Task: among 13 crystals that contain phosphorus, find one with a maximum zone-centre phonon frequency without LO shift of 368.79 cm⁻¹, within 20.00 cm⁻¹. Method: PET-MAD-S 1.6. Program: UPET 0.3.1. One candidate per run. The volume per atom of every candidate is known from earlier calculations:

\begin{tabular}{lrr}
\hline
candidate & structure & volume per atom (Å³) \\
\hline
Al3Ga3AsP5 & P3m1 & 20.81 \\
Li2PbSbP & P4mm & 23.44 \\
Ga3AsPN & Cm & 17.57 \\
Ga3SbPN & P3m1 & 19.64 \\
AlIn4BAs5P & Cm & 24.13 \\
Cs4SnPCl3 & P-6m2 & 46.57 \\
Al2InAsP2 & Imm2 & 22.95 \\
B4SbAsP2 & Cm & 13.65 \\
AlIn2SbP2 & P-3m1 & 21.40 \\
InBAsP & Pmm2 & 18.92 \\
Cd2P2O7 & C2/m & 12.46 \\
Al3GaSb3P & Cm & 26.90 \\
TaNb5AsP5 & Cm & 16.19 \\
\hline
\end{tabular}

Earlier data on crystals that contain phosphorus: volume per atom and maximum zone-centre phonon frequency without LO shift mostly move in opposite directions. So a larger volume per atom points to a lower maximum zone-centre phonon frequency without LO shift. This guides the selection. Start with B4SbAsP2. The run gives 766.28 cm⁻¹. The last result is too high, so the search moves to a larger volume per atom. AlIn4BAs5P (24.13 Å³) gives 566.75 cm⁻¹. This is too high. The next choice is Al3GaSb3P, whose volume per atom is larger, at 26.90 Å³. It gives 396.44 cm⁻¹. The result is too high. Next is a crystal with a larger volume per atom: Cs4SnPCl3, with 46.57 Å³. It gives 382.49 cm⁻¹. It matches 368.79 cm⁻¹ within the tolerance. The search ends with this crystal.